**Selection among crystals that contain phosphorus by density**

This search looks for a crystal with a density of 4.83 g/cm³, within 0.09 g/cm³, among 9 crystals that contain phosphorus. Each candidate is calculated separately with PBE as implemented in VASP.

The mean atomic mass of each candidate is already known and is listed below.

\begin{tabular}{lr}
\hline
candidate & mean atomic mass (u) \\
\hline
Ga3In4As5P2 (R3m) & 79 \\
SrPd2AsP (I4mm) & 81 \\
In4As3P (Cm) & 89 \\
ZnSnAsP (Pmm2) & 72 \\
NiSnPF (P4/mmm) & 57 \\
CaFe2P2 (I4/mmm) & 43 \\
K5PS4Cl2 (Amm2) & 35 \\
GaAlP2 (P3m1) & 40 \\
In4BP5 (Cm) & 62 \\
\hline
\end{tabular}

The selection relies on a trend seen in earlier results for crystals that contain phosphorus: a higher mean atomic mass mostly accompanies a higher density.

1. In4As3P is calculated first. Its density is 5.15 g/cm³.
2. This is above the target, so a crystal with a lower mean atomic mass is taken next: SrPd2AsP, with a mean atomic mass of 81 u. It gives 7.04 g/cm³.
3. For SrPd2AsP, the result departs from the target instead of approaching it. This indicates that the mean atomic mass does not account for everything. The search continues nonetheless. With the value too high, the next choice is NiSnPF, whose mean atomic mass of 57 u is lower. The calculation gives 5.43 g/cm³.
4. From the last two results, a linear estimate locates the target at a mean atomic mass of about 48 u. CaFe2P2, at 43 u, is the closest candidate left and gives 4.88 g/cm³.

This meets the target within the tolerance, and the crystal sought is thus identified.